This search looks through 11 crystals that contain yttrium for a density of 4.2 g/cm³, within 0.1 g/cm³. I ran PET-OMAD-S calculations in UPET for one candidate after another.

The candidates and their known mean atomic mass are as follows.

\begin{tabular}{lr}
\hline
candidate & mean atomic mass (u) \\
\hline
YSe (rock salt) & 83.94 \\
YTlSe2 (R-3m) & 112.81 \\
Y3Al2BN6 (P3m1) & 34.63 \\
Y6ScInN8 (R-3m) & 50.33 \\
YRh2 (cubic Laves) & 98.24 \\
YGa5Co (P4/mmm) & 70.92 \\
LaYRu4Si4 (Cmmm) & 74.44 \\
YNbV5Sn6 (Cmm2) & 88.37 \\
YAlGaN3 (P2\_1) & 37.94 \\
LaYAl2O6 (Imm2) & 37.78 \\
YGa2 (P6/mmm) & 76.12 \\
\hline
\end{tabular}

Among crystals that contain yttrium, earlier results indicate that a higher mean atomic mass usually comes with a higher density. This tells me which candidate to try. I started with YNbV5Sn6 and obtained 7.9 g/cm³. Since the value exceeds the target, I took Y3Al2BN6, whose mean atomic mass is lower at 34.63 u. The result was 4.3 g/cm³. This is the crystal the search was meant to find, and no further candidates need checking.